Search over biaxial strain in the (001) plane for a target mean nearest-neighbour distance in Y6ScGaN8 (P2/m)

The following runs, performed with PET-OMAD-S in UPET 0.3.1, seek the biaxial strain in the (001) plane that brings the mean nearest-neighbour distance of Y6ScGaN8 (P2/m) to 2.3210 Å, with a tolerance of 0.0030 Å. Calculations are available only at the following settings: -2.4, -1.2, 0, +1.2 and +2.4 %.

The first run, at +1.2 %, gives 2.3502 Å.
So far the result is too high. It is known that stretching a crystal usually moves its atoms apart. The search therefore moves to 0 %, which yields 2.3357 Å.
A linear estimate based on the last two results places the target near -1.2 %. The closest setting that can be used is -1.2 %, and it yields 2.3217 Å.
This is close enough to the target of 2.3210 Å to satisfy the tolerance. The search therefore ends, having required three runs.